**Which of the crystals that contain sulfur has the wanted band gap**

The task is to find, among 12 crystals that contain sulfur, a crystal with a band gap of 1.6 eV, give or take 0.1 eV. We compute the candidates one by one with WC in FLEUR MaX-R8.1. Before the calculations, the structures were relaxed with PBEsol. Each candidate's mean atomic mass is given here:

| candidate | mean atomic mass (u) |
|---|---|
| Mg2SeS (R-3m) | 39.91 |
| Al2HgS4 (I-4) | 54.68 |
| SnPb6S7 (R-3) | 113.31 |
| Na8SeS3 (Pm-3m) | 29.92 |
| Sn6TeSe2S3 (P2/m) | 91.17 |
| CaPb3Se2S2 (R-3m) | 110.47 |
| BeS (wurtzite) | 20.54 |
| Cr3Ag2TeSe4S2 (P3) | 73.28 |
| Sn3SeS2 (I4/mmm) | 83.20 |
| MgHgS2 (R3m) | 72.25 |
| Cd4TeS3 (P3m1) | 84.18 |
| LaCuSO (P4/nmm) | 62.63 |

Among crystals that contain sulfur, mean atomic mass and band gap mostly move in opposite directions: a higher mean atomic mass tends to mean a smaller band gap. This guides our choice.

The first candidate is Cd4TeS3. Its band gap comes out as 0.0 eV. Too low. Next is Mg2SeS, whose mean atomic mass is lower, at 39.91 u. The result is 2.0 eV. A straight line through the last two results puts the target at a mean atomic mass of about 48.76 u. Of the remaining crystals, Al2HgS4 comes nearest (54.68 u). It gives 2.1 eV. Al2HgS4 goes the wrong way, against the rule of thumb. The mean atomic mass alone does not decide the result. Since the result is too high, the next candidate has a higher mean atomic mass: MgHgS2, at 72.25 u, giving 0.7 eV. The linear estimate is a mean atomic mass of about 60.95 u. The closest remaining candidate is LaCuSO, at 62.63 u, which gives 1.5 eV. That is the crystal we were after. The search ends.